Target: a basal-plane phonon-limited resistivity at 300 K of 17.52 μΩ cm, within 2.00 μΩ cm. Candidates: 12 crystals that contain molybdenum. Method: r2SCAN in the unnamed plane-wave code, one candidate per run.

The Drude plasma energy of the candidates, from earlier calculations, is listed below.

```
candidate	Drude plasma energy (eV)
TiVMoC2 (R3m)	4.24
TaWMo (I4mm)	6.76
TiMo2 (I4/mmm)	6.15
Pt5Mo (P-62m)	3.91
VMo2N3 (R32)	6.04
TaMoN (R3m)	4.34
WMo3 (P4/mmm)	7.58
ZrMoC2 (P-6m2)	3.07
Ti2NiMo (P4/mmm)	4.61
NbMo2 (I4/mmm)	7.27
TaNb2Mo3 (P4/mmm)	7.81
Mo2SiP (P-6m2)	4.44
```

This trend holds for crystals that contain molybdenum in earlier results: a higher Drude plasma energy mostly means a lower basal-plane phonon-limited resistivity at 300 K. It guides the next choice.

The search begins with TaNb2Mo3, which gives 4.62 μΩ cm. Since the value is too low, we try TiMo2. Its Drude plasma energy of 6.15 eV is lower. The result is 7.91 μΩ cm. Below the target, the search moves to a lower Drude plasma energy and takes Ti2NiMo (4.61 eV). This gives 27.00 μΩ cm. Since the value is too high, we try VMo2N3. Its Drude plasma energy of 6.04 eV is higher. The result is 17.40 μΩ cm. This crystal is the one sought, and the search stops.